## Selecting from crystals that contain lead by mean nearest-neighbour distance

We look for a crystal among 10 crystals that contain lead with a mean nearest-neighbour distance of 1.962 Å, to within 0.040 Å. Each candidate is calculated separately, using AM05 in SIESTA. We already have the mean atomic mass for all candidates, as listed here.

```
candidate          structure  mean atomic mass (u)
K4PbO4                   P-1                  47.5
Cd2CuAuPb2              F222                 150.0
Pb4IBr7                   Cm                 126.3
HgPb3S4                P-43m                 118.8
Pb3As4P2I4              P3m1                 114.7
CaTi2PbO6             P4/mmm                  43.9
PbZrO3      cubic perovskite                  69.3
MnPbO4                  Cmmm                  54.4
SiGePb2O8              P-4m2                  53.6
SiGe2Pb                P-4m2                  95.1
```

Among crystals that contain lead, a higher mean atomic mass has mostly gone with a larger mean nearest-neighbour distance in earlier results, and the search uses this to choose the next candidate.

First up is SiGePb2O8, with a result of 1.758 Å. That is too low, so the next candidate has a higher mean atomic mass: PbZrO3, with 69.3 u. It gives 2.250 Å. From a straight line through the last two points, the target should lie near a mean atomic mass of 60.1 u. Among the remaining candidates, MnPbO4 (54.4 u) is closest, and it yields 1.941 Å. This is the crystal the search was looking for.